At which strain along [0001] under uniaxial stress does the band gap of Ca2TeSe (R3m) reach 2.37 eV, within 0.01 eV? Answered by LDA calculations in GPAW. The input structures are PBEsol relaxed structures. Choice of setting is restricted to -1.5, -0.75, 0, +0.75 and +1.5 %.

Beginning at 0 %: 2.41 eV. Too high. A second run at +1.5 % shows which way to go. It gives 2.33 eV.

By a linear estimate the target lies at about +0.75 %. Next run at +0.75 %, the nearest setting: 2.37 eV. The target of 2.37 eV is met within tolerance, so the search stops here.

The table lists each run in sequence.

```
strain (%),band gap (eV)
0,2.41
1.5,2.33
0.75,2.37
```